**Finding the strain along [100] under uniaxial stress at which MnCl2 (C2/m) reaches a target volume per atom**

To find the strain along [100] under uniaxial stress that gives MnCl2 (C2/m) a volume per atom of 21.38 Å³ (within 0.01 Å³), I ran a series of vdW-DF-cx calculations in SIESTA 5.4.2. The set of settings is fixed at -1, 0, +1 and +2 %, and runs outside that set are not possible.

The first run, at 0 %, gives 21.46 Å³. So far the result is too high, and because stretching a crystal usually gives it more volume, the search moves to -1 %. That run gives 21.38 Å³. That counts as a match for the target, and the search is finished after two runs.